Question: at which biaxial strain in the (0001) plane does the lattice thermal conductivity at 300 K of AlBAs2 (R3m) reach 53 W/(m K), within 1 W/(m K)? Calculations with PBEsol in GPAW are used to answer it. Only the settings -1, 0, +1 and +2 % are accessible to the calculations.

Starting point: 0 %, with a result of 56 W/(m K).

The result exceeds the target, and one run gives no direction. The second run, at −1 %, yields 58 W/(m K).

Wrong direction. The next setting, +1 %, lies on the opposite side and yields 53 W/(m K).

With this result inside the tolerance of the target, the search is complete.

For reference, the runs described above are listed below in order of execution.

| strain (%) | lattice thermal conductivity at 300 K (W/(m K)) |
|---|---|
| 0 | 56 |
| −1 | 58 |
| 1 | 53 |